**Picking a crystal by ionisation energy among films that contain tantalum**

I wanted one of 13 films that contain tantalum with an ionisation energy of 4.8 eV, within 0.1 eV. The candidates were calculated one by one with PBE in GPAW. Earlier calculations give the following band gap for the candidates:

```
candidate,crystal structure,film,band gap (eV)
TaIrSi2(100),Pmn2_1,4.1 Å,0.20
Ta2O5(010),Cmmm,6.6 Å,1.91
LaTi2TaO8(100),I-4m2,7.1 Å,3.12
LaTiTaO6(11-20),P312,10.5 Å,2.88
Ba2LaTaO6(010),C2/m,6.1 Å,2.12
TaTlS3(010),Pnma,5.3 Å,1.33
ScTaO4(001),P2/c,5.1 Å,2.95
YTaO4(010),P2/c,5.5 Å,4.68
TaGaC2(11-20),R3m,8.6 Å,0.58
LiTaO3(11-20),R3c,10.4 Å,3.30
TiTaO4(010),Cmmm,3.4 Å,0.29
TaBiO4(110),I4_1/amd,10.6 Å,3.01
TaPO(010),P2_1/c,5.7 Å,0.16
```

For films that contain tantalum, earlier results suggest that those with a larger band gap mostly have a higher ionisation energy too. That helps narrow down which candidate to try.

1. Starting with LiTaO3(11-20), the calculated ionisation energy is 6.6 eV.
2. Too high. Moving to a smaller band gap, the next candidate is TaTlS3(010) (1.33 eV), which gives 6.2 eV.
3. Since the result is above the target, I picked a crystal with a smaller band gap, TaPO(010) with 0.16 eV, and got 4.8 eV.

This crystal fits 4.8 eV, which means the search is over after three runs.